## Searching crystals that contain gallium for a target formation energy

Using MACE-MPA-0 in MACE 0.3.16, we look through 10 crystals that contain gallium one by one for a formation energy of -0.3201 eV/atom, within 0.0400 eV/atom.

Earlier calculations provide the volume per atom for every candidate, shown here.

| candidate | volume per atom (Å³) |
|---|---|
| Ga3InSbAs2P (Pm) | 25.99 |
| YAlGaBiO6 (R3) | 11.60 |
| Ga2InBN4 (Pm) | 11.03 |
| Al2GaAs3 (Imm2) | 23.49 |
| Al2GaN3 (Cmc2_1) | 11.02 |
| GaB5Sb5As (Cm) | 19.33 |
| YScGaN3 (Pm) | 12.40 |
| GaAl3N4 (P6_3mc) | 10.93 |
| AlGa4In3As8 (R3m) | 25.96 |
| YSc3Ga3In2P9 (P31m) | 19.15 |

Earlier results for crystals that contain gallium show that those with a larger volume per atom mostly have a higher formation energy, which guides the choice. The search begins with Al2GaAs3, giving -0.4418 eV/atom. Since the value is too low, a crystal with a larger volume per atom comes next. That is AlGa4In3As8, at 25.96 Å³, and it yields -0.3009 eV/atom. The calculation for AlGa4In3As8 gives -0.3009 eV/atom, which meets the target, so the search ends here after two runs.